This section determines, by rVV10 calculations in the unnamed plane-wave code, the pressure for which the lattice parameter b of Se (C2/m) is 4.050 Å, within 0.010 Å. No settings other than 0, 1, 2 and 3 GPa are accessible to calculation.

The first run, at 1 GPa, gives 3.924 Å. At this stage the result was too low. It is known that pressure usually shortens the lattice parameters. Accordingly, the search moved to 0 GPa, where the calculated value was 4.053 Å. This result lies within the tolerance, and the search ended.